Finding the biaxial strain in the (001) plane at which Ta3NbO10 (Cm) reaches a target in-plane stress

At which biaxial strain in the (001) plane does Ta3NbO10 (Cm) attain an in-plane stress of 3.486 GPa within 0.700 GPa? I address this question with PET-OMat-S+D3(BJ) in UPET 0.3.1. Calculations were feasible at -1.6, -0.8, +0.8 and +1.6 % and at no other setting.

The initial run at +1.6 % gives a value of 7.264 GPa.

At this point my result was too high. It is known that more stretching needs more tensile stress, so the next setting I chose was +0.8 %, and it yielded 3.720 GPa. The result agrees with 3.486 GPa within the tolerance, which concluded the search. In total I made two runs.